**Screening crystals of space group Cmcm by formation energy**

Which of 11 crystals of space group Cmcm has a formation energy of -3.4431 eV/atom, within 0.1000 eV/atom? Candidates are calculated one at a time, using r2SCAN in GPAW. The table below gives the known mean atomic mass of each candidate.

| candidate | mean atomic mass (u) |
|---|---|
| BaCuO2 | 58 |
| GaRe3 | 157 |
| CaRuO3 | 38 |
| SiGe2 | 58 |
| NaMgF3 | 21 |
| CaTiO3 | 27 |
| K2WOF4 | 44 |
| CuAgSe | 83 |
| CsCuS2 | 65 |
| TiB | 29 |
| Re3B | 142 |

Earlier results for crystals of space group Cmcm show a trend. Those with a higher mean atomic mass mostly have a higher formation energy. This guides the choice.

First up: GaRe3, with a calculated formation energy of 0.0733 eV/atom. That is too high. The next candidate has a lower mean atomic mass: CaRuO3, at 38 u. It gives -1.9951 eV/atom. The result is too high. Next is NaMgF3, with a lower mean atomic mass (21 u). It gives -3.4743 eV/atom. This crystal fits the requirement. No further candidates are needed.